To establish the share of Ge replaced by C that gives Si2Ge3Sn (I-4m2) a lattice parameter a of 3.8597 Å, within 0.0090 Å, a series of SevenNet-0 calculations is run in SevenNet 0.13.0. Calculations are available only at 0, 3.7, 6.67 and 16.67 %.

The search begins at 6.67 %, where the result is 3.9718 Å.

The value is higher than the target. To establish which way to proceed, a second calculation is performed at 0 %, which yields 4.0417 Å.

The last two results, joined by a straight line, point to about 17.4 %. The nearest available setting is used, at 16.67 %, and gives 3.8541 Å.

This lies within the tolerance, and no further runs are required.